We want to find the pressure at which InAgPCl (P-6m2) has a density of 5.02 g/cm³, to within 0.03 g/cm³. The calculations use SCAN in VASP. In this set of calculations, runs are possible at 0, 2, 4 and 6 GPa and nowhere in between.

Our first calculation is at 0 GPa, and it gives 4.74 g/cm³. So far the result is too low. We know that pressure raises the density. That points us to 4 GPa, and this run gives 5.09 g/cm³. With the target enclosed by 0 GPa and 4 GPa, we pick 2 GPa from between them and get 4.93 g/cm³. Neither 2 GPa nor 4 GPa gives a result within the tolerance, although the target of 5.02 g/cm³ lies between them. Of the two, 4 GPa comes closest with 5.09 g/cm³. Drawing a straight line between the two results, we would reach the target at about 3.1 GPa.